Which of 9 crystals of space group R3m has a minimum optical phonon frequency of 63.38 cm⁻¹, within 2.00 cm⁻¹? The minimum optical phonon frequency is calculated with MACE-MPA-0 in MACE, one candidate at a time. Earlier calculations give the volume per atom for each candidate, as listed below.

| candidate | volume per atom (Å³) |
|---|---|
| GeSb7 | 31.31 |
| VSi4C5 | 10.79 |
| AgSnTeSe | 26.10 |
| CoNiSi2Bi2 | 18.59 |
| MgHgS2 | 25.15 |
| Si2Sn3 | 28.77 |
| HfTi4Al2N7 | 9.67 |
| InAgAsCl | 28.91 |
| Al4NiCu2 | 14.16 |

Guiding the choice here is a trend from earlier results for crystals of space group R3m, in which a larger volume per atom mostly comes with a lower minimum optical phonon frequency.

For the first candidate, MgHgS2, the result is 49.02 cm⁻¹.

Since the result is too low, CoNiSi2Bi2 is chosen for its smaller volume per atom (18.59 Å³). It gives 47.14 cm⁻¹.

With CoNiSi2Bi2, the result moved away from the target, against expectation from volume per atom. Other factors play a part, and the search goes on. VSi4C5 follows, as its volume per atom of 10.79 Å³ is smaller and the last result was too low. The result is 109.38 cm⁻¹.

From a linear estimate through the last two results, the target lies near a volume per atom of 16.55 Å³. The closest remaining candidate is Al4NiCu2, at 14.16 Å³, giving 63.62 cm⁻¹.

This is within the tolerance of the target, so this crystal is the one sought.